Among 13 films with (110) faces that contain germanium, find one with an ionisation energy of 4.14 eV (tolerance 0.09 eV). Calculations: r2SCAN in VASP 6.6.1, one candidate per run.

Earlier calculations give the band gap of each candidate:

| candidate | crystal structure | film | band gap (eV) |
|---|---|---|---|
| GeO2(110) | I-42d | 5.4 Å | 2.93 |
| Ga2GeS(110) | I-42d | 7.9 Å | 1.23 |
| Ge3C2(110) | Imm2 | 11.4 Å | 0.29 |
| MgGeP2(110) | I-42d | 8.2 Å | 1.25 |
| SiGe(110) | zinc blende | 3.9 Å, H-capped | 2.44 |
| CdGeP2(110) | I-42d | 8.1 Å | 1.12 |
| HfNiGe(110) | half-Heusler | 8.2 Å | 0.17 |
| LiGe2N3(110) | Cmc2_1 | 9.6 Å | 2.86 |
| Si3Ge(110) | Pmma | 4.1 Å, H-capped | 2.89 |
| GeSn(110) | zinc blende | 10.8 Å, H-capped | 0.77 |
| GeSnSe2(110) | Cmc2_1 | 12.5 Å | 1.29 |
| Ge2N2O(110) | Cmc2_1 | 9.8 Å | 2.49 |
| ZrGeTe4(110) | Cmc2_1 | 11.6 Å | 0.62 |

For films with (110) faces that contain germanium, previous calculations show band gap and ionisation energy mostly rising together: a larger band gap, a higher ionisation energy. The choice follows from that. I started with SiGe(110). Its ionisation energy comes out as 5.14 eV. Too high. A smaller band gap should help, so GeSnSe2(110) (1.29 eV) comes next and yields 4.89 eV. Since the value is too high, the next candidate is ZrGeTe4(110), whose band gap is smaller (0.62 eV). Result: 4.87 eV. Above the target. A smaller band gap is tried with HfNiGe(110) (0.17 eV), which gives 4.16 eV. That is the one, so no further candidates need to be checked.